The task is to find the biaxial strain in the (100) plane that brings the volume per atom of NiPdSiGe (P4mm) to 13.98 Å³, within 0.01 Å³, using PET-OMat-S in UPET 0.3.1. Here the choice is fixed in advance: a run is possible at -1.6, -0.8, 0, +0.8 and +1.6 % and at no other setting.

The first run, at 0 %, gives 13.90 Å³. With the value too low, and given that stretching a crystal usually gives it more volume, the next setting to try is +0.8 %. It gives 13.94 Å³. From a linear estimate based on the last two runs, the target should be near +1.60 %, so the next run is at +1.6 %, the nearest available, giving 13.98 Å³. That is within the tolerance, so we stop.